Which pressure gives Hf2Ge (I4/mcm) a density of 12.893 g/cm³, within 0.040 g/cm³? Runs with PBEsol in the unnamed code settle this. The available settings are 0, 3, 6 and 9 GPa. Runs cannot be performed anywhere else.

Starting at 9 GPa, the calculation gives 13.398 g/cm³. The current result is too high. Given that pressure raises the density, 6 GPa is the sensible next choice, and it yields 13.165 g/cm³. A straight line through the last two runs reaches the target at about 2.5 GPa. The nearest available setting is 3 GPa, which gives 12.920 g/cm³. That is close enough to the target, so we stop here.

The table below lists every run described above, in the order in which it was carried out.

```
pressure (GPa)	density (g/cm³)
9	13.398
6	13.165
3	12.920
```